Task: find which of 10 crystals that contain cobalt has a Debye temperature of 438 K, within 10 K. The Debye temperature is calculated for one candidate at a time with PET-OMat-S in UPET. For guidance, the mean atomic mass of each candidate is known and tabulated here.

```
candidate	structure	mean atomic mass (u)
CoAgSn2	P-3m1	101.06
CoIr2Ru	Cm	136.11
CoNiRu	P3m1	72.90
TaCo6W	P-6m2	89.80
Ta2CoCu	P4/mmm	121.09
CdFeCoSb2P6O24	R3	29.73
CoNi2PtGe4	Pm	82.74
TiCoN2	P3m1	33.70
La2MnCoO6	Fm-3m	48.77
CoAu4	I4/m	169.36
```

Earlier results for crystals that contain cobalt show that those with a higher mean atomic mass mostly have a lower Debye temperature. This guides the choice of candidates.

Run 1: CoIr2Ru, 384 K. Since the result is below target, Ta2CoCu is chosen for its lower mean atomic mass of 121.09 u. It gives 235 K. The value for Ta2CoCu went the wrong way, which shows that mean atomic mass is not all that counts. The search proceeds. Since the result is below target, TiCoN2 is chosen for its lower mean atomic mass of 33.70 u. It gives 509 K. By a linear estimate the target corresponds to a mean atomic mass of about 56.34 u. The nearest remaining candidate, La2MnCoO6 (48.77 u), gives 436 K. The search ends here with this crystal. Total: four runs.